Finding the share of Al replaced by Ga that gives ScAl2 (cubic Laves) the wanted lattice parameter a

To find the share of Al replaced by Ga that gives ScAl2 (cubic Laves) a lattice parameter a of 7.4261 Å (within 0.0040 Å), I ran UPET with PET-OMAD-S at several settings. We can only run it at 0, 25, 50, 75 and 100 %.

At 100 %, the result was 7.4161 Å. The value from the first run was too low, and that run already used an extreme setting. So the search can only go one way. 50 % comes next and gives 7.4453 Å. A straight line through the two latest results hits the target near 83 %. The nearest setting is 75 %, and there the result was 7.4256 Å. This lies within the tolerance of the target. The search took three runs.